## Screening indium-doped crystals for a target change in volume per atom

The target is a change in volume per atom of 4.521 %, within 0.100 %, among 11 indium-doped crystals. The change in volume per atom is obtained for one candidate at a time from MACE-MPA-0 calculations in MACE. Earlier calculations provide the distance to the site's neighbours for each candidate, as given in the following table.

```
candidate    crystal structure                                                                defect  mean distance to neighbours (Å)
Cd2TeS                    P3m1    In-doped, +3% biaxial strain in the (0001) plane, cell of 36 atoms                            2.671
SrCaTi2O6                I-42m                                            In-doped, cell of 40 atoms                            2.124
KAlSiO4                   P31c                                            In-doped, cell of 42 atoms                            2.028
LiNbO3                     R3c                                            In-doped, cell of 40 atoms                            2.203
Si                    I4_1/amd     In-doped, +1% biaxial strain in the (001) plane, cell of 54 atoms                            2.536
NaSn5                  P-42_1m                                            In-doped, cell of 24 atoms                            3.656
Ni4Pd3SiGe4               I4mm                                            In-doped, cell of 24 atoms                            2.745
ZnNiSe2                   R-3m  In-doped, −1.6% biaxial strain in the (0001) plane, cell of 28 atoms                            2.814
Mg2SiO4                 spinel                                            In-doped, cell of 56 atoms                            2.176
AlGaCu2O4                P-3m1                                            In-doped, cell of 32 atoms                            2.135
Si13Ge3                     Cm                                            In-doped, cell of 32 atoms                            2.539
```

Earlier results for indium-doped crystals show that those with a larger distance to the site's neighbours mostly have a smaller change in volume per atom. This guides the choice of candidates.

1. For In-doped LiNbO3, the first candidate, the calculated change in volume per atom is 1.662 %.
2. As the value falls short of the target, the next candidate is chosen with a smaller distance to the site's neighbours. This is In-doped KAlSiO4 (2.028 Å), which yields 4.475 %.

Having reached the target after two runs, the search ends with this crystal.